At which thickness of a film with (110) faces does the electron affinity of ZnTe (zinc blende) come to 3.47 eV, within 0.03 eV? We answered this with PBEsol calculations in GPAW. Only 4.3, 8.6, 12.9 and 17.2 Å are available as settings for the runs.

The run at 4.3 Å gives 3.03 eV.

Since the first run used an extreme setting and came out too low, the search could only continue in one direction. 12.9 Å was next and gave 3.46 eV.

The result is close enough to 3.47 eV, so no further runs were needed.